Looking for the pressure that puts the lattice parameter a of ZnPbTe2 (P-6m2) at 4.2935 Å to within 0.0030 Å, using PBE+D3(BJ) calculations in GPAW. The available settings are limited to 0, 0.5, 1 and 1.5 GPa, and the answer must be sought among these.

The first run, at 0 GPa, gives 4.3185 Å. The value so far is too high. Since pressure usually shortens the lattice parameters, the next run uses 0.5 GPa, which gives 4.2928 Å. Good enough. At 0.5 GPa the result is 4.2928 Å, so we stop here after two runs.